The question is which biaxial strain in the (0001) plane gives BaAu4Bi2 (R-3m) a volume per atom of 27.887 Å³, with a tolerance of 0.040 Å³. Runs with PBE in VASP settle it. The setting must come from the list -2, -1, 0, +1 and +2 %, as these are the only values at which a run is possible.

At 0 %, the starting point, the calculation yields 28.083 Å³. The value so far is too high. Since stretching a crystal usually gives it more volume, the next run moves to −2 %, which gives 27.783 Å³. A linear estimate from the last two runs places the target near −1.3 %. We run at −1 %, the closest available setting, and obtain 27.890 Å³. With this value inside the tolerance, the search stops. It takes three runs in all.